This search concerned the pressure needed for Cr2FeRuN (P4/mmm) to reach a lattice parameter a of 3.792 Å, within 0.001 Å. The lattice parameter a was calculated with PBE, using GPAW. Only the settings 0, 1.5, 3 and 4.5 GPa were available for the runs.

The first value obtained, at 3 GPa, was 3.797 Å.

The value so far was too high. Since pressure usually shortens the lattice parameters, the next run used 4.5 GPa, which gave 3.791 Å.

The search was therefore finished, having reached 3.792 Å within the tolerance.

Interpolating between the runs, exactly 3.792 Å would have been reached at about 4.25 GPa.